## A prescribed strain normal to the plane for Al2AsP (R3m) and the biaxial strain in the (0001) plane required to reach it

The following question is considered: at which biaxial strain in the (0001) plane is a strain normal to the plane of 1.3 % obtained for Al2AsP (R3m), within 0.1 %? It is answered by calculations with PBEsol in VASP. The settings open to calculation are restricted to -2.4, -1.2, +1.2 and +2.4 %.

A first calculation is made at +1.2 %, giving -0.6 %. Because the current result is too low and a crystal that is stretched in a plane usually gets thinner across it, the search proceeds to -1.2 %. The value found there is 0.7 %. From a straight line through the two most recent results, the target is expected at about -2.3 %. At -2.4 %, the closest setting available, 1.4 % is obtained. Since this falls within the tolerance, the search is complete, three runs having been made.